Target minimum direct gap of Al2SbAs (R3m) by varying the strain along [11-20] under uniaxial stress

Question: which strain along [11-20] under uniaxial stress gives Al2SbAs (R3m) a minimum direct gap of 0.89 eV, to within 0.01 eV? Runs with GPAW at the GLLB-SC level settle it. Relaxation of the structures was done earlier with PBE. The calculations are limited to 0, +1, +2 and +3 %.

The first run, at 0 %, gives 1.16 eV. Since the first run was already at an end of the range and came out too high, all remaining settings lie on one side. +1 % is next and gives 1.07 eV. From a straight line through the last two runs, the estimate is +3.0 %. The run at +3 %, nearest to it, gives 0.89 eV. That is within tolerance, so no further run is needed. The search took three runs.